## Which of the crystals of space group Cm has the transverse speed of sound we want

We have 12 crystals of space group Cm and want the one whose transverse speed of sound is 2.15 km/s, within 0.09 km/s. Each candidate gets its own PET-OMat-S calculation in UPET, one after another.

The earlier calculations give us the mean nearest-neighbour distance of every candidate, as the table shows:

```
candidate,mean nearest-neighbour distance (Å)
Hf2TaNbWC5,2.232
In2AuSb3,2.752
Al4In2P5N,2.269
YScInN3,2.301
Pd6Pt2SiGe7,2.499
CdSnPbSe3,2.908
TiReSnTe6,2.773
Ta3SbN4O4,1.954
W3Mo2N5,2.168
Zn7Hg2Te6S3,2.543
Zn3Al3As2PS3,2.364
CrRh10W,2.660
```

Among earlier results for crystals of space group Cm, those with a larger mean nearest-neighbour distance mostly have a lower transverse speed of sound, so that is what guides the choice here.

1. Our first pick is CdSnPbSe3. It comes out at 1.59 km/s.
2. We're below the target, so we pick In2AuSb3, whose mean nearest-neighbour distance of 2.752 Å is smaller. That gives 0.91 km/s.
3. For In2AuSb3 the rule of thumb fails, and the result drifts away from the target. So the mean nearest-neighbour distance isn't everything, and we carry on. Since that is too low, Zn3Al3As2PS3, with a smaller mean nearest-neighbour distance of 2.364 Å, is next. Result: 3.24 km/s.
4. Drawing a straight line through the last two points, the target should sit near a mean nearest-neighbour distance of 2.546 Å. The closest remaining candidate is Zn7Hg2Te6S3, at 2.543 Å, which gives 1.89 km/s.
5. Following a straight line through the last two results lands at a mean nearest-neighbour distance near 2.509 Å. Pd6Pt2SiGe7, at 2.499 Å, is the nearest remaining match, and it gives 2.16 km/s.

So this is the crystal we were looking for.